Effect of biaxial strain in the (001) plane on the strain normal to the plane of HfNb2Pb3O9 (Cmmm)

Target: a strain normal to the plane of 0.81 % for HfNb2Pb3O9 (Cmmm), within 0.20 %. Setting varied: biaxial strain in the (001) plane. Method: PBE in CP2K. Values are available at -2.4, -1.2, +1.2 and +2.4 %. Other settings have no entries.

The first run, at +2.4 %, gives -1.46 %.

Because a crystal that is stretched in a plane usually gets thinner across it, a value that is too low calls for a move to -1.2 %. The run with -1.2 % gives 0.83 %.

The result is within the tolerance, so no further run is needed.